### A search among crystals of space group Cm for a given effective hole mass

Calculations with r2SCAN in the unnamed code are made one candidate at a time to find which of 16 crystals of space group Cm has an effective hole mass of 1.6 mₑ, within 0.1 mₑ. The crystal structures had been relaxed beforehand with PBE.

Values of minimum direct gap for all candidates are available from previous calculations:

```json
[
  {"candidate": "MgZn3O4", "minimum direct gap (eV)": 1.675},
  {"candidate": "TiSiC2", "minimum direct gap (eV)": 1.220},
  {"candidate": "GaAlAs2", "minimum direct gap (eV)": 1.284},
  {"candidate": "GaAlSb2", "minimum direct gap (eV)": 0.628},
  {"candidate": "MgZn4CdO6", "minimum direct gap (eV)": 1.223},
  {"candidate": "Zn4Te2SeS", "minimum direct gap (eV)": 1.438},
  {"candidate": "Lu2TaPO8", "minimum direct gap (eV)": 3.795},
  {"candidate": "Cd5Se2S3", "minimum direct gap (eV)": 1.192},
  {"candidate": "GaAlP2", "minimum direct gap (eV)": 1.942},
  {"candidate": "ZnCdGe2O4", "minimum direct gap (eV)": 1.659},
  {"candidate": "Sc2Al3BN6", "minimum direct gap (eV)": 3.307},
  {"candidate": "MgSnBi2O6", "minimum direct gap (eV)": 3.571},
  {"candidate": "Ga2In3As2P3", "minimum direct gap (eV)": 0.603},
  {"candidate": "Al3Ga2BN6", "minimum direct gap (eV)": 3.744},
  {"candidate": "AlGa2In3P6", "minimum direct gap (eV)": 1.235},
  {"candidate": "Si7Ge8Sn", "minimum direct gap (eV)": 0.690}
]
```

As a guide, earlier data on crystals of space group Cm show that the effective hole mass is mostly larger for those whose minimum direct gap is larger.

1. First, ZnCdGe2O4 is calculated. Its effective hole mass is 1.0 mₑ.
2. Too low. Moving to a larger minimum direct gap, the next candidate is GaAlP2 (1.942 eV), with a result of 0.4 mₑ.
3. The result of GaAlP2 did not follow the working rule and moved away from the target. Other factors besides the minimum direct gap are involved, and further candidates are calculated. Since the value falls short of the target, a crystal with a larger minimum direct gap is chosen next. This is MgSnBi2O6, at 3.571 eV, which gives 1.6 mₑ.

The search ends here, since this crystal meets the target within the tolerance.